The task is to find out at which strain along [0001] under uniaxial stress the transverse strain of Sn3SeS5 (P3m1) equals -0.25 %, within 0.03 %, using calculations with PBE+D3(BJ) in GPAW. One practical point before we go on: calculations can be done only at -3, -1.5, +1.5 and +3 %.

We start at -3 % and get 0.35 %.

Our result is too high, so we need to move the setting. We know that a crystal that is stretched in one direction usually shrinks across it. That points us to -1.5 %, which gives 0.15 %.

If we draw a straight line through the last two results, it hits the target at about +1.5 %. We run the nearest available setting, +1.5 %, and get -0.13 %.

With a straight line through the two latest results, we expect the target near +2.8 %. The nearest setting we have is +3 %, and there we get -0.23 %.

That is close enough to the target of -0.25 %, so the search stops here after four runs.